The aim was to identify which of 13 crystals that contain boron had a minimum direct gap of 2.40 eV within 0.10 eV. Candidates were calculated one after the other with HSE06 in VASP 6.6.1. The following table lists the candidates together with their formation energy, taken from earlier calculations.

```
candidate,structure,formation energy (eV/atom)
InBN2,R3m,0.154
Al2BAs3,Imm2,-0.327
GaBN2,R3m,-0.527
AlCu2BS4,I-4,-0.704
SrB2C2,I4/mcm,-0.327
InAu2BS4,I-4,-0.250
InAg2BS4,I-4,-0.430
Ga2B3N5,Cm,-0.744
NaBF4,Cmcm,-3.090
CuBSe2,I-42d,-0.246
GaBN2,P3m1,-0.520
ScBN2,R3m,-0.719
GaBAsP,R3m,-0.195
```

For crystals that contain boron, earlier results indicated that the minimum direct gap was mostly smaller when the formation energy was higher. The choice of candidates followed this trend.

The first candidate was InAu2BS4, with a calculated minimum direct gap of 1.35 eV. To raise the result, we selected GaBN2 (R3m), whose formation energy of -0.527 eV/atom was lower, and obtained 4.86 eV. Since the value exceeded the target, the next candidate was chosen with a higher formation energy. The calculation for Al2BAs3 (-0.327 eV/atom) yielded 1.78 eV. Since the value fell short of the target, the next candidate was chosen with a lower formation energy. The calculation for GaBN2 (P3m1) (-0.520 eV/atom) yielded 4.91 eV. The value lay above the target, and the search moved to a higher formation energy. The candidate InAg2BS4, with a formation energy of -0.430 eV/atom, gave 2.44 eV. The search among crystals ended here, as this candidate matched the target within the tolerance.